## Matching a desired density within a set of crystals of space group Cmmm

The task is to find, among 15 crystals of space group Cmmm, a crystal whose density is 19.94 g/cm³, allowing a deviation of 0.40 g/cm³. We calculate the candidates one after another with r2SCAN in VASP 6.6.1. The following table lists the known mean atomic mass of each crystal.

```
candidate,mean atomic mass (u)
Ca3CdO4,37.1
ReW,185.0
Na2YTe2F,68.2
Ba3Co,117.7
HfSnS4,70.9
In3Ni2Pd,94.7
Sc3AlN4,27.2
Ti2AlCu,46.6
WTeO6,50.9
GaIn3Se4,91.3
ZrHf3O8,62.9
ZnCdO2,52.4
Al4RuMo,50.8
Cu2SnSb,91.9
LaCu2Pt3,141.9
```

Within crystals of space group Cmmm, earlier results show that the density is mostly higher when the mean atomic mass is higher. This observation guides the choice that follows.

1. Our starting candidate is HfSnS4, whose density is found to be 5.16 g/cm³.
2. Since the value is too low, the next candidate should have a higher mean atomic mass. We take ReW (185.0 u) and find 20.15 g/cm³.

The result for ReW, 20.15 g/cm³, is close enough to the target of 19.94 g/cm³. In total, two runs were needed.